This problem asks for the share of S replaced by Te that brings the lattice parameter c of Cd4SeS3 (Cm) to 7.995 Å, within 0.030 Å. Each run is a PET-OMat-S calculation in UPET. Only the settings 0, 33.3, 66.7 and 100 % are available for the runs.

Starting at 0 %, the calculation gives 7.366 Å. The first run, at the extreme setting, gave a value that was too low, which leaves only one direction open. The run at 66.7 % comes next and yields 7.773 Å. Since the last step went the right way but fell short, the next run is at 100 %. It yields 7.981 Å. This lies within the tolerance of the target value, and no further runs are needed.

The runs described above are listed in the table below, in the order in which they were carried out.

\begin{tabular}{lr}
\hline
share replaced (\%) & c (Å) \\
\hline
0 & 7.366 \\
66.7 & 7.773 \\
100 & 7.981 \\
\hline
\end{tabular}